At which strain along [1-100] under uniaxial stress does the volume per atom of ScZnInO4 (R3m) come to 12.55 Å³, within 0.01 Å³? Calculations with PBEsol in VASP answer the question. The data set contains runs at -3, -1.5, 0, +1.5 and +3 % only.

Starting at 0 %, the calculation gives 12.60 Å³.

The value so far is too high. Since stretching a crystal usually gives it more volume, the search moves to -3 %, which gives 12.50 Å³.

Drawing a straight line through the last two results, we expect the target at about -1.5 %. The run at -1.5 %, the nearest option, yields 12.55 Å³.

This lies within the tolerance, so the search stops.